**Determination of the biaxial strain in the (001) plane that sets the density of Si3Ge3N8 (C2)**

Target: a density of 4.68 g/cm³ for Si3Ge3N8 (C2), within 0.02 g/cm³. Variable: biaxial strain in the (001) plane. Method: MACE-MPA-0 in MACE 0.3.16. Runs are possible only at the following settings: -3, -1.5, 0, +1.5 and +3 %.

The search starts at 0 %, which gives 4.58 g/cm³. -1.5 % is chosen next because the value so far is too low and stretching a crystal usually lowers its density. It gives 4.68 g/cm³. The result matches 4.68 g/cm³ within the tolerance. The search ends here.